### Which of the crystals that contain selenium has the wanted transverse speed of sound

Using UPET with PET-OMAD-S, we calculate the transverse speed of sound of 16 crystals that contain selenium one at a time, until one reaches 2.28 km/s within 0.08 km/s.

We already know the mean atomic mass of each crystal, and the table gives these values.

```
candidate             mean atomic mass (u)
Pb4TeSeS2 (R3m)                     137.44
Zn8Te4Se3S (I-4m2)                   81.40
Zr8TeSe3N8 (Imm2)                    60.32
CuSe (rock salt)                     71.26
CsInSe2 (I4/mcm)                    101.42
Rb6TeSe2 (Immm)                      88.71
BeCdSeS (Pmm2)                       58.11
Mg2HfGeSe6 (R3)                      77.36
LuBSe3 (R-3c)                        84.54
KNaSe (half-Heusler)                 47.02
Ca4SeS3 (Pm-3m)                      41.93
Zn2InAgSe4 (I-42m)                   83.67
TlBiTeSe (C2/m)                     154.98
HfSnSe (P4/nmm)                     125.39
MgCd6Te6Se (Cm)                     110.24
Hg2TeSe (R3m)                       151.94
```

For crystals that contain selenium, earlier results suggest a simple trend: the mean atomic mass and the transverse speed of sound tend to move in opposite directions, so a higher mean atomic mass mostly means a lower transverse speed of sound. We let this trend guide the search.

Our starting candidate is Zr8TeSe3N8. Its transverse speed of sound turns out to be 3.38 km/s. Since the value is too high, the next candidate should have a higher mean atomic mass. We take HfSnSe, with 125.39 u, which gives 2.27 km/s. With this, the target of 2.28 km/s is met, and the search among the crystals ends.